Which share of Ru replaced by Ir brings the density of RuO2 (rutile) to 10.7 g/cm³, within 0.2 g/cm³? The answer is sought with PBEsol in the unnamed plane-wave code. Calculations are available only at the following settings: 0, 25, 50, 75 and 100 %.

Starting at 0 %, the run gives 7.2 g/cm³. The opening run took the outermost setting and fell short of the target. This leaves a single direction open. Moving to 25 % gives 8.3 g/cm³. The last two runs, joined by a straight line, point to about 80 %. The run at 75 %, the nearest setting, gives 10.7 g/cm³. Here the result meets the tolerance, and the search ends.

All runs from this section are collected in the following table in the order they were carried out.

| share replaced (%) | density (g/cm³) |
|---|---|
| 0 | 7.2 |
| 25 | 8.3 |
| 75 | 10.7 |